## Progress on finding the strain along [1-100] under uniaxial stress that gives Zn5Cd3S8 (P3m1) the wanted volume per atom

The question for this part of the work was at what strain along [1-100] under uniaxial stress the volume per atom of Zn5Cd3S8 (P3m1) comes to 22.62 Å³, within 0.01 Å³. We answered it with SevenNet-l3i5 calculations in SevenNet. Only the settings 0, +1, +2 and +3 % were available for runs, and no values between them have been computed.

Our starting point was 0 %, where the calculation gave 22.39 Å³.
Since stretching a crystal usually gives it more volume, and the value found so far was too low, the search shifted to +1 %, where the result was 22.47 Å³.
The last two runs, joined by a straight line, point to about +2.9 %. At +3 %, the nearest setting we could use, the calculation gave 22.62 Å³.
That is close enough to the target of 22.62 Å³, and no further runs were needed.